## Pressure required for a given volume per atom of HfO2 (P2_1/c)

Problem: find the pressure at which the volume per atom of HfO2 (P2_1/c) reaches 11.25 Å³ within 0.03 Å³. The volume per atom is calculated with PBE in SIESTA. Calculations are available only at the following settings: 0, 2.5, 5 and 7.5 GPa.

The first run, at 0 GPa, gives 11.79 Å³. The current result is too high, and pressure lowers the volume per atom. The search therefore moves to 2.5 GPa. Result: 11.64 Å³.

The linear estimate based on the last two runs is 9.0 GPa. At 7.5 GPa, the nearest setting available, the result is 11.27 Å³. The result lies within the tolerance, so the search ends here.